Biaxial strain in the (0001) plane and the mean nearest-neighbour distance of Y2Sc3Al2N7 (R3m): locating a target value

Find the biaxial strain in the (0001) plane for which the mean nearest-neighbour distance of Y2Sc3Al2N7 (R3m) equals 2.222 Å, within 0.001 Å. The calculations use PET-MAD-S 1.6+D3(BJ) and run in UPET 0.3.1. Only the following settings can be computed: -0.5, 0, +0.5 and +1 %.

The first setting is 0 %. The value there is 2.215 Å.

We have a value that is too low. It is known that stretching a crystal usually moves its atoms apart. This points to +1 % as the next setting. That run gives 2.228 Å.

Fit a straight line to the last two points. The target falls at about +0.54 %. So the next run is at +0.5 %. It gives 2.222 Å.

That is within the tolerance, and no further run is needed.

The next table sums up every run described above. The order is the order of the runs.

\begin{tabular}{lr}
\hline
strain (\%) & mean nearest-neighbour distance (Å) \\
\hline
0 & 2.215 \\
1 & 2.228 \\
0.5 & 2.222 \\
\hline
\end{tabular}